Search among crystals that contain indium for a wanted minimum direct gap

Calculations with r2SCAN in the unnamed code were run one candidate at a time to find which of 8 crystals that contain indium had a minimum direct gap of 4.060 eV, within 0.100 eV.

The formation energy of each candidate was already known from earlier calculations and is listed below.

```
candidate,formation energy (eV/atom)
Ga3InAsP3 (Amm2),-0.457
ScInO3 (R32),-2.813
AlGaInAs3 (P3m1),-0.467
CaInAsO (P6_3mc),-1.629
Al2GaInP4 (P3m1),-0.566
AlIn3As4 (P-43m),-0.444
ScAl2InO6 (Cm),-2.952
In6As5P (Cm),-0.386
```

Earlier results for crystals that contain indium showed that those with a higher formation energy mostly had a smaller minimum direct gap, and this guided the choice of candidates.

The search began with Ga3InAsP3. Its minimum direct gap was calculated as 1.319 eV.

Since the value was too low, the next candidate had a lower formation energy. This was ScInO3, with a formation energy of −2.813 eV/atom, and it gave 3.773 eV.

The value fell short of the target, so the search turned to a crystal with a lower formation energy, ScAl2InO6 at −2.952 eV/atom. The result was 4.022 eV.

That result matched 4.060 eV within the tolerance, so the search stopped after three runs.